Using PBE in CP2K, we calculate the work function of 15 films with (100) faces one at a time until we find one that reaches 4.2 eV within 0.1 eV.

The following table summarises the mean nearest-neighbour distance for all candidates, as obtained in earlier calculations.

```
candidate      crystal structure                     film  mean nearest-neighbour distance (Å)
NiSi(100)                   Pnma                    7.6 Å                                 2.29
Pt2Si(100)                I4/mmm                    6.0 Å                                 2.45
OsB2(100)                   Pmmn                    7.2 Å                                 1.90
Ni4Si3Ge(100)                  –  10 Å, Ge at the surface                                 2.31
TaWO4(100)                  Cmmm                   10.5 Å                                 1.97
PtMo(100)                   Pmma                    4.5 Å                                 2.63
TiIrSi2(100)              Pmn2_1                    7.9 Å                                 2.45
Zr2Zn(100)                     –   8 Å, Zn at the surface                                 2.93
ZrHfSi2(100)              P2_1/m                   10.6 Å                                 2.62
ScTaAl2(100)              Pmn2_1                    3.8 Å                                 2.67
NiRuGe2(100)              Pmn2_1                    9.4 Å                                 2.41
AlNiCu(100)                 I4mm                    4.4 Å                                 2.47
TaV(100)                    Cmmm                    4.8 Å                                 2.58
W3P2C(100)                     –    9 Å, C at the surface                                 2.30
TiTaSi2(100)                Cmmm                   10.7 Å                                 2.57
```

Our choice is guided by earlier results for films with (100) faces, in which a larger mean nearest-neighbour distance mostly went along with a smaller work function. The first candidate is Pt2Si(100), and the calculation gives a work function of 5.1 eV. As the last result is too high, we pick Zr2Zn(100), whose mean nearest-neighbour distance of 2.93 Å is larger, and find 3.5 eV. If we draw a straight line through the last two results, the target falls at a mean nearest-neighbour distance of roughly 2.72 Å. The closest remaining candidate is ScTaAl2(100), at 2.67 Å, which yields 3.8 eV. As the last result is too low, we pick AlNiCu(100), whose mean nearest-neighbour distance of 2.47 Å is smaller, and find 4.5 eV. By a linear estimate from the last two results, the target should lie at a mean nearest-neighbour distance of about 2.56 Å. The candidate left that comes nearest is TiTaSi2(100), with 2.57 Å, and its result is 4.2 eV. The search ends with TiTaSi2(100), whose value of 4.2 eV meets the target after five runs.